Determination of the biaxial strain in the (0001) plane giving a set volume per atom for AlIn3As3P (R3m)

Task: find the biaxial strain in the (0001) plane at which AlIn3As3P (R3m) has a volume per atom of 25.60 Å³ (tolerance 0.05 Å³). Method: LDA, in VASP. The admissible settings are -0.75, 0, +0.75 and +1.5 %, and no others.

At +0.75 %, the first run gives 25.77 Å³. It is known that stretching a crystal usually gives it more volume. With the value too high, the search moves to 0 %, which gives 25.50 Å³. The target 25.60 Å³ falls between the results for 0 % and +0.75 %, which are adjacent settings. Both miss the tolerance. Closest: 0 %, at 25.50 Å³. A straight line between the two results crosses the target near +0.28 %.